Finding a crystal with a wanted minimum direct gap among crystals of space group Cmmm that contain oxygen

I searched 8 crystals of space group Cmmm that contain oxygen for a minimum direct gap of 3.56 eV, allowing 0.08 eV. The calculations were made with AM05 in SIESTA 5.4.2, one candidate after another. The structures were not relaxed in these calculations but had been relaxed with PBE before. Each candidate's mean atomic mass, known in advance, is given below:

```
candidate   mean atomic mass (u)
La2LuAl3O9                 45.18
SiGe3O8                    31.16
VAlO4                      23.65
La2ScAl3O9                 36.51
Zr2TiSiO8                  32.20
VInO4                      38.29
VGaO4                      30.78
Zr2HfSiO8                  43.08
```

Among crystals of space group Cmmm that contain oxygen, a higher mean atomic mass has mostly gone together with a larger minimum direct gap in earlier results, and this guided the search. The first calculation, for VGaO4, gave 0.37 eV. That is too low, so I took a crystal with a higher mean atomic mass next: La2LuAl3O9, with a mean atomic mass of 45.18 u. It gave 3.53 eV. The search can stop here, as this crystal matches the target value, 3.56 eV.